Co2NiS4 (spinel): mean nearest-neighbour distance controlled by biaxial strain in the (001) plane

The target is a mean nearest-neighbour distance of 2.155 Å for Co2NiS4 (spinel), to within 0.001 Å. The setting varied is biaxial strain in the (001) plane, and each run uses PET-MAD-S 1.6 in UPET. Runs exist for -3, -2, -1 and 0 % only.

The first run, at 0 %, gives 2.183 Å. So far the result is too high, and stretching a crystal usually moves its atoms apart. The search therefore moves to -2 %, which gives 2.163 Å. The last two runs, joined by a straight line, point to roughly -2.8 %. -3 % is the closest setting available and yields 2.155 Å. The search is complete after three runs, since the result lies within the tolerance.